My goal was a mean nearest-neighbour distance of 2.079 Å for MgGeN2 (R-3m), within 0.003 Å, by adjusting the biaxial strain in the (0001) plane. I did the calculations in VASP at the PBEsol level. The settings available to me are -1.5, 0, +1.5 and +3 %, and nothing in between.

I began with +1.5 %, which gave 2.097 Å. The value so far was too high. Since stretching a crystal usually moves its atoms apart, I knew which side to go to, and the next run at -1.5 % gave 2.061 Å.

Following a straight line through the last two results, I expected the target near 0.0 %. So I tried 0 %, the nearest setting, and got 2.079 Å. That falls within the tolerance, so I did not need further runs. It took three runs in all.